Finding which of the 9 films that contain sulfur has an ionisation energy of 3.44 eV, within 0.10 eV, meant calculating the candidates one after the other, which I did with PBE+D3(BJ) in SIESTA.

The following table gives the band gap of all the candidates, as found in earlier calculations.

\begin{tabular}{lrrr}
\hline
candidate & crystal structure & film & band gap (eV) \\
\hline
Ba2SO(11-20) & R-3m & 6.2 Å & 1.548 \\
In2CuPS2(100) & I-4m2 & 4.0 Å & 0.944 \\
Li2SO4(100) & P2\_1/c & 8.1 Å & 5.976 \\
CdS(10-10) & wurtzite & 10.7 Å & 1.646 \\
Zn2Cd2TeS3(11-20) & – & 8 Å, Te at the surface & 2.375 \\
BaS2(001) & Cmcm & 9.0 Å & 0.419 \\
CdHgS2(11-20) & P3m1 & 8.4 Å & 1.594 \\
Cd2SeS(11-20) & P3m1 & 8.6 Å & 1.870 \\
MgCdSeS(11-20) & P3m1 & 4.2 Å & 2.905 \\
\hline
\end{tabular}

The choice was guided by earlier results for films that contain sulfur, where those with a larger band gap mostly also have a higher ionisation energy.

1. The first candidate was In2CuPS2(100), with an ionisation energy of 4.92 eV.
2. Being too high, the result pointed to a crystal with a smaller band gap. That was BaS2(001), at 0.419 eV, with a result of 3.39 eV.

That makes this crystal the one being looked for, and the search stops here.